We look for the strain along [0001] under uniaxial stress at which SiC (P6_3mc) has a mean nearest-neighbour distance of 1.8819 Å, within 0.0010 Å. All runs use PBEsol in ABINIT. Calculations can be run at -0.8, 0, +0.8 and +1.6 % and at no other settings.

We start at 0 % and obtain 1.8842 Å. It is known that stretching a crystal usually moves its atoms apart. With the value too high, the next setting is −0.8 %, and it gives 1.8784 Å. The target of 1.8819 Å lies between the results for −0.8 % and 0 %, which are neighbouring settings, but neither result is within tolerance. The closest is 0 %, with 1.8842 Å. A straight line between the two results reaches the target at about −0.32 %.